The aim is to find, among 9 crystals of the NiAs type, a crystal whose formation energy equals -0.324 eV/atom to within 0.020 eV/atom. Candidates are evaluated successively by r2SCAN-L calculations with VASP. The candidates and their known mean atomic mass are listed as follows.

| candidate | mean atomic mass (u) |
|---|---|
| CrP | 41.48 |
| AuSn | 157.84 |
| AuPb | 202.08 |
| AuBi | 202.97 |
| AuSi | 112.53 |
| MgS | 28.18 |
| AlSb | 74.37 |
| MoP | 63.46 |
| AlP | 28.98 |

Earlier results for crystals of the NiAs type show that those with a higher mean atomic mass mostly also have a higher formation energy. This tendency guides the choice of candidates.

The search starts with MoP, which gives -0.584 eV/atom. With the result too low, AuSi is selected for its higher mean atomic mass (112.53 u). Its calculated value is 0.292 eV/atom. A linear estimate from the two most recent results suggests a mean atomic mass of approximately 78.02 u. The nearest remaining candidate is AlSb, with 74.37 u, which yields 0.019 eV/atom. After three runs, no crystal satisfying the criterion was identified. The closest result is -0.584 eV/atom for MoP. According to the guiding rule and the data collected, the sought crystal should exhibit a mean atomic mass between 63.46 u and 74.37 u, and none of the candidates not yet examined lies there.